At which biaxial strain in its plane does PbSe (single layer) reach a band gap of 1.58 eV, within 0.01 eV? We determine this by HSE06@PBE calculations with GPAW 26.7.0. All structures come from a preceding relaxation carried out with PBEsol. No settings other than 0, +1.2, +2.4 and +4.8 % can be used for a run.

We start at +4.8 % and obtain 1.88 eV. Because the opening run was made at an extreme setting and already gave a value that is too high, the search can only move in one direction. We continue with +1.2 %, which yields 1.67 eV. A straight line through the last two runs reaches the target at about -0.3 %. The nearest available setting is 0 %, which gives 1.59 eV. With this, the target of 1.58 eV is met within the tolerance, and the search stops.